Screening crystals that contain chlorine for a given density

The aim is to find, among 11 crystals that contain chlorine, one with a density of 3.34 g/cm³, to within 0.07 g/cm³. Candidates are calculated one after another with PBEsol, using GPAW. For every candidate the mean atomic mass is known in advance. It is given in the table below.

| candidate | structure | mean atomic mass (u) |
|---|---|---|
| Mg4Cl5F3 | P-43m | 27.62 |
| KCl | CsCl type | 37.27 |
| Rb2OsBr3Cl3 | Fmm2 | 78.58 |
| BaCdCl2F2 | R-3m | 59.77 |
| CuCl | I4_1/amd | 49.50 |
| MgZn3Cl8 | Immm | 42.00 |
| ZnCdAsCl | R3m | 72.04 |
| CsTiICl2 | P4/mmm | 75.72 |
| FeCl2 | Pnn2 | 42.25 |
| CsPbBrCl2 | P4/mmm | 98.18 |
| Cs2GeSnCl6 | Pm | 66.99 |

The choice is guided by a trend seen earlier for crystals that contain chlorine. Those with a higher mean atomic mass mostly show a higher density. Candidate 1 is CuCl. The calculation gives 4.07 g/cm³. Since the value lies above the target, we take Mg4Cl5F3, whose mean atomic mass is lower at 27.62 u. Its result is 2.73 g/cm³. From the last two results, a straight line meets the target at a mean atomic mass of roughly 37.58 u. Among those left, KCl is nearest with 37.27 u, and its result is 2.39 g/cm³. Against expectation, the result for KCl is further off. So more than the mean atomic mass matters, and we keep searching. Since the value lies below the target, we take FeCl2, whose mean atomic mass is higher at 42.25 u. Its result is 3.65 g/cm³. A straight line through the last two results puts the target at a mean atomic mass of about 41.02 u. Of the crystals left, MgZn3Cl8 comes nearest, at 42.00 u, and gives 3.36 g/cm³. The result is within the tolerance. This is the crystal we were searching for.